Using PBEsol in VASP 6.6.1, we look for the biaxial strain in its plane that brings the film height of In6Se5S (single layer) to 5.474 Å, allowing a tolerance of 0.010 Å. It should be kept in mind that the calculations were restricted to -2.4, -1.2, 0, +1.2 and +2.4 %.

The search opens with a run at 0 %, which gives 5.375 Å. The value is too low, but with only one point the direction is unclear. A run at +1.2 % gives 5.325 Å. The last two runs, joined by a straight line, point to roughly -2.4 %. At -2.4 %, the closest setting available, the value is 5.473 Å. The value falls within the tolerance, and the search stops here, having used three runs.